In this example we had 10 films that contain phosphorus and wanted to find one with an ionisation energy of 5.29 eV, within 0.02 eV. We calculated the ionisation energy with PBE+D3 in SIESTA, one candidate at a time. We did not relax the structures in this step. They had already been relaxed with PBEsol. For each candidate, the band gap was available from earlier calculations, and we gathered these values into the table below.

```
candidate         crystal structure    film  band gap (eV)
Al3AsP2(11-20)                 P3m1   3.9 Å           2.16
Ga2InSb2P(010)                 Imm2   4.3 Å           0.32
GaP(10-10)                 wurtzite   6.6 Å           1.50
Al3Ga2As3P2(100)               Imm2   4.0 Å           1.86
Al2Ga2InP5(100)                Imm2   7.8 Å           1.11
Ga5AsP4(11-20)                  R3m   7.8 Å           1.17
SbPO4(010)                   P2_1/m  18.2 Å           3.56
Ga5InP6(010)                     Cm  17.5 Å           1.03
GaIn3P4(11-20)                  R3m   4.1 Å           1.86
AlGa2AsP2(11-20)               P3m1   7.8 Å           1.19
```

We used a trend seen in earlier results for films that contain phosphorus: those with a larger band gap mostly had a higher ionisation energy. This guided which candidate we picked.

As the first candidate we took Al3AsP2(11-20). The result was 5.72 eV.

The last value was too high, so we looked for a smaller band gap. With 1.50 eV, GaP(10-10) fit, and it gave 5.15 eV.

The last value was too low, so we looked for a larger band gap. With 1.86 eV, Al3Ga2As3P2(100) fit, and it gave 5.29 eV.

That was close enough, and we had found the crystal we were after.